Calculations with PBE+D3(BJ), performed in VASP, are used to locate the pressure at which PtSe2 (CdI2 type) has a lattice parameter a of 3.7682 Å, within 0.0006 Å. Calculations are available only at the following settings: 0, 0.5, 1, 1.5 and 2 GPa.

At 0 GPa, the starting point, the calculation returns 3.7717 Å.

It is well established that pressure usually shortens the lattice parameters. As the current result was too high, the setting 0.5 GPa was the sensible next choice, and it returned 3.7686 Å. The result falls within the tolerance, which concludes the search.